## Using biaxial strain in the (0001) plane to adjust the mean nearest-neighbour distance of TaSi5C6 (P3m1)

For TaSi5C6 (P3m1), the mean nearest-neighbour distance depends on the biaxial strain in the (0001) plane. We look for the setting that gives 1.9270 Å, within 0.0006 Å, using PET-OMat-S in UPET. Not every setting can be computed. The runs are limited to 0, +1, +2 and +3 %.

The first run, at 0 %, gives 1.9179 Å.

Here the result is too low. Since stretching a crystal usually moves its atoms apart, we can tell where to look rather than guess. The next run uses +1 %, and it yields 1.9239 Å.

The change helped, yet the target is still ahead. The next run, at +3 %, yields 1.9290 Å.

From the last two points, a straight line predicts the target at roughly +2.2 %. At +2 %, the nearest available setting, we get 1.9268 Å.

We are now within the tolerance, and the search is complete.

Here are all the runs from this text, set out in order. The first row is the first run made.

| strain (%) | mean nearest-neighbour distance (Å) |
|---|---|
| 0 | 1.9179 |
| 1 | 1.9239 |
| 3 | 1.9290 |
| 2 | 1.9268 |